## Screening crystals that contain aluminium by formation energy

We search 13 crystals that contain aluminium for a formation energy of -0.42 eV/atom, within 0.05 eV/atom, using PBEsol calculations in VASP, one candidate after another.

Known from earlier calculations, the volume per atom of each candidate is given in the following table.

\begin{tabular}{lrr}
\hline
candidate & structure & volume per atom (Å³) \\
\hline
YAl4Ga3N8 & Pm & 11.63 \\
Al6FeMo & C2/m & 14.14 \\
AlInBi2 & F-43m & 34.88 \\
Al4Bi2SbP & I-42m & 27.93 \\
AlGaAsP & Pmm2 & 21.51 \\
Al4Sb3P & Cmmm & 20.02 \\
AlSbAs2 & P3m1 & 26.07 \\
Nb3AlPtMo3 & R3 & 15.95 \\
MgAl2 & cubic Laves & 18.51 \\
Sr2NbAlO6 & Fm-3m & 11.72 \\
AlAgSn & I4mm & 19.71 \\
SrAl2Ga2 & P-3m1 & 23.50 \\
AlNi6Pt & P4/mmm & 11.27 \\
\hline
\end{tabular}

In earlier results for crystals that contain aluminium, crystals with a larger volume per atom mostly show a higher formation energy. That is the rule used here to select candidates.

As a first candidate, SrAl2Ga2 gives -0.18 eV/atom. Too high. A smaller volume per atom is needed, so AlGaAsP (21.51 Å³) is next, giving -0.42 eV/atom. Since the result lies within the tolerance, the search is over and this crystal is the one sought.